For Pd2Si (P6_3/mmc), we ask which pressure gives a volume per atom of 14.301 Å³, with a tolerance of 0.020 Å³, and answer it with PET-OMat-S runs in UPET. Runs can be performed at 0, 1.5, 3, 4.5 and 6 GPa, but not at any intermediate setting.

We start at 0 GPa, which gives 14.420 Å³. Because pressure lowers the volume per atom, a value that is too high points toward 1.5 GPa. That run gives 14.290 Å³. This lies within the tolerance, which completes the search.